The task is to find the share of Pb replaced by Cd at which PbSe (rock salt) has a bulk modulus of 61 GPa. A deviation of 1 GPa is allowed. Each run is a calculation with PBE, done in VASP. The allowed settings are 0, 25, 50, 75 and 100 %. We cannot run a calculation at any other setting.

We start at 50 %. The result is 51 GPa. We are too low, but one run cannot show the way. The next run is at 25 %. It gives 48 GPa. The last step went the wrong way. So the next run is at 100 %, on the other side. It gives 61 GPa. This is within the tolerance, so the search ends.